Sought: the biaxial strain in its plane that brings the minimum direct gap of MoO3 (single layer) to 4.208 eV, within 0.030 eV. Each run uses GLLB-SC in GPAW 26.7.0. The crystal structures were relaxed beforehand with PBEsol. Only the settings -1.5, -0.75, 0, +0.75 and +1.5 % are available for calculation, and no values in between can be run.

The first run, at 0 %, gives 4.075 eV. That lies below the target. To find the direction, a second run is made at +1.5 %, and it gives 4.372 eV. Drawing a straight line through the last two results puts the target near +0.67 %. The run at +0.75 %, the nearest setting, gives 4.228 eV. That result is within the tolerance, and the search stops after three runs.

The table below lists every run described above, in the order in which they were made.

| strain (%) | minimum direct gap (eV) |
|---|---|
| 0 | 4.075 |
| 1.5 | 4.372 |
| 0.75 | 4.228 |